Which of 14 crystals that contain silicon reaches an effective electron mass of 0.38 mₑ, within 0.05 mₑ? To answer this, I computed the effective electron mass of one candidate at a time with PBEsol in SIESTA 5.4.2. For the geometries, I used structures relaxed beforehand with a different method, PBE. Earlier calculations provide the minimum direct gap for each of the candidates. These values are collected in the table below.

| candidate | structure | minimum direct gap (eV) |
|---|---|---|
| Si3Ge3N8 | P-6 | 2.823 |
| Si5SnC6 | P3m1 | 2.461 |
| SiGeSn2O8 | Immm | 0.833 |
| Si3SnO8 | C2 | 3.376 |
| Si2GeN4 | Cc | 3.332 |
| Hf3Si3N8 | R3 | 2.620 |
| Si2CN4 | Aea2 | 4.221 |
| SiC11 | Cm | 2.426 |
| Zr2Pt2SiGe | R3m | 1.588 |
| Ti3Pt3SiGe2 | P3m1 | 1.335 |
| Si7GeC8 | P3m1 | 3.218 |
| Sc2Si2O7 | C2/m | 4.388 |
| Si2GeSn3N8 | Pm | 1.013 |
| Zr6SiGeO16 | C2 | 3.994 |

For crystals that contain silicon, previous results indicate that the effective electron mass is mostly larger when the minimum direct gap is larger. This guided my selection.

I began with Si2GeN4 and found an effective electron mass of 0.56 mₑ. The value exceeds the target. I therefore chose a candidate with a smaller minimum direct gap, namely Si3Ge3N8 (2.823 eV), and obtained 0.37 mₑ. This crystal is therefore the one I was looking for.